I looked for the biaxial strain in the (0001) plane at which the density of SiC (P6_3mc) comes to 3.10 g/cm³, within 0.01 g/cm³, using non-SCC DFTB in DFTB+. Runs are possible only at 0, +0.5, +1 and +1.5 %.

The first setting is 0 %. The result is 3.16 g/cm³. The value so far is too high. Since stretching a crystal usually lowers its density, the next run was +1 %, which gave 3.10 g/cm³. The result is within the tolerance. The search is finished after two runs.